The task is to pick, from 13 crystals that contain arsenic, the one whose shear modulus is 9.49 GPa within 2.00 GPa. We work through the candidates one by one, using PBEsol in VASP 6.6.1. The following table collects the mean nearest-neighbour distance of each candidate from earlier calculations.

\begin{tabular}{lrr}
\hline
candidate & structure & mean nearest-neighbour distance (Å) \\
\hline
GaTlAsP & Pmm2 & 2.466 \\
Al3InSb3As & R3m & 2.590 \\
Na3AsSe4 & P-42\_1c & 2.583 \\
Mg4Ag4Sb3As & P-43m & 2.754 \\
AlGa3InAs5 & Imm2 & 2.476 \\
LiAl3As2Se2 & P-4m2 & 2.447 \\
Al2In3As3P2 & R3m & 2.488 \\
AgAsN2 & I-42d & 1.942 \\
CaMg2AsN & P4/mmm & 2.340 \\
WAs & I4\_1md & 2.546 \\
AlGa2SbAs2 & Pmn2\_1 & 2.482 \\
Ca2AsCl & P3m1 & 2.810 \\
Mg2AsH & P4/mmm & 2.276 \\
\hline
\end{tabular}

Among crystals that contain arsenic, earlier results show that the shear modulus is mostly lower when the mean nearest-neighbour distance is larger. This guides our choice of candidate.

Starting with CaMg2AsN, we get a shear modulus of 65.44 GPa. We are above the target, so we go to Ca2AsCl, whose mean nearest-neighbour distance of 2.810 Å is larger. This gives 10.50 GPa. This is within the tolerance of the target, so this crystal is the one we were looking for.